This section looks for the strain along [11-20] under uniaxial stress that gives TaNb6C7 (R-3m) a density of 8.58 g/cm³, allowing a tolerance of 0.01 g/cm³. The calculations were carried out with PET-MAD-S 1.6 in UPET 0.3.1. In practice, runs were possible at the following settings and no others: 0, +1, +2 and +3 %.

At 0 %, the first calculation gives 8.61 g/cm³. It is known that stretching a crystal usually lowers its density. As the result up to this point was too high, this pointed towards +2 %, which gave 8.55 g/cm³. A straight line through the last two runs reaches the target at about +1.0 %. The nearest available setting is +1 %, which gives 8.58 g/cm³. The result is within the tolerance of the target, so the search finished after three runs.